How the thickness of a film with (110) faces must be set to reach the wanted net spin moment per atom in FeCoPd (I4mm)

Task: determine the thickness of a film with (110) faces for which the net spin moment per atom of FeCoPd (I4mm) equals 1.776 μB to within 0.008 μB, using PBEsol calculations in VASP 6.6.1. The available settings are 3.9, 5.8, 7.8 and 9.7 Å. Runs cannot be performed anywhere else.

The first run, at 9.7 Å, gives 1.628 μB. Since the first run was already at an end of the range and came out too low, all remaining settings lie on one side. 5.8 Å is next and gives 1.681 μB. Continuing in the same direction, at 3.9 Å the result is 1.778 μB. This is within the tolerance of the target, so the search ends here.